Finding the biaxial strain in the (001) plane that gives Pd2Si (antifluorite) the wanted minimum optical phonon frequency

The question here is what biaxial strain in the (001) plane brings the minimum optical phonon frequency of Pd2Si (antifluorite) to 189.46 cm⁻¹, to within 0.70 cm⁻¹. Calculations with PBEsol in Quantum ESPRESSO answer it. Calculations were possible at 0, +0.5, +1 and +1.5 %, and at no other settings.

At 0 % the result is 193.94 cm⁻¹. The value from the first run is too high, and that run used the end setting of the range. So the only settings worth trying are on the opposite side. With +1 % the result is 185.00 cm⁻¹. The last two runs, joined by a straight line, hit the target at roughly +0.50 %. +0.5 % is the nearest setting I can use, and it gives 189.91 cm⁻¹. That meets the target of 189.46 cm⁻¹ within the tolerance. The search is finished.